The aim here is to find the pressure at which TiCrCN (Cm) attains a lattice parameter a of 5.106 Å, to within 0.002 Å. The answer comes from calculations with CHGNet 0.3.0, run in the chgnet package. Within this study, a crystal can be computed at 0, 1.5, 3 and 4.5 GPa only.

At 0 GPa, the starting point, the calculation returns 5.141 Å. It is well established that pressure usually shortens the lattice parameters. As the current result was too high, the setting 1.5 GPa was the sensible next choice, and it returned 5.130 Å. Drawing a straight line through the last two points places the target near 4.8 GPa. The run is made at 4.5 GPa, the nearest possible setting, and returns 5.107 Å. With this result inside the tolerance, the search is complete after three runs.